**Screening crystals of space group R3m that contain phosphorus for a target shear modulus**

The aim is to find which of 13 crystals of space group R3m that contain phosphorus has a shear modulus of 36.42 GPa, within 3.00 GPa. The shear modulus is calculated with PET-OMAD-S in UPET, one candidate at a time. Earlier calculations give the mean nearest-neighbour distance of each candidate, listed below.

```
candidate   mean nearest-neighbour distance (Å)
B5SbAsP3                                 1.9973
Cd2PCl                                   2.5233
In4SbAs2P                                2.6277
Al5In2P7                                 2.3865
In8As4P3N                                2.4544
Ga8Bi2SbP5                               2.4126
Ga5AsP4                                  2.3607
B4Sb2AsP                                 2.0696
B2PN                                     1.6798
AlBPN                                    1.7646
Ga2In5P7                                 2.4679
Al7SbAs5P                                2.4519
Ga7P3N4                                  2.0598
```

For crystals of space group R3m that contain phosphorus, earlier results show that a larger mean nearest-neighbour distance mostly goes with a lower shear modulus, and the choice of candidates follows this.

The shear modulus of In4SbAs2P, the first candidate, comes out as 23.54 GPa.

This is too low, so a crystal with a smaller mean nearest-neighbour distance is next: Cd2PCl, at 2.5233 Å. It gives 11.16 GPa.

Cd2PCl takes the result further from the target, contrary to expectation from its mean nearest-neighbour distance. Other factors matter, and the search continues. To raise the result, Ga5AsP4 is chosen for its smaller mean nearest-neighbour distance of 2.3607 Å. It gives 43.53 GPa.

A straight line through the last two points meets the target at a mean nearest-neighbour distance of about 2.3964 Å, so Al5In2P7 (2.3865 Å) is next. It gives 36.87 GPa.

The result meets the target of 36.42 GPa within tolerance, and the search ends with this crystal after four runs.